### Tuning the strain normal to the plane of FeCoNiPt (Pmmm) by biaxial strain in the (001) plane

Calculations with SevenNet-l3i5 in SevenNet are used to determine the biaxial strain in the (001) plane at which FeCoNiPt (Pmmm) has a strain normal to the plane of 0.84 %, within 0.20 %. Runs can be carried out at -1.6, -0.8, +0.8 and +1.6 %, and at no other settings.

Starting at +0.8 %, the calculation returns -0.78 %. As the result is too low and a crystal that is stretched in a plane usually gets thinner across it, the search moves to -0.8 %. That run gives 0.76 %. The result is close enough to the target value of 0.84 %, so the search ends after two runs.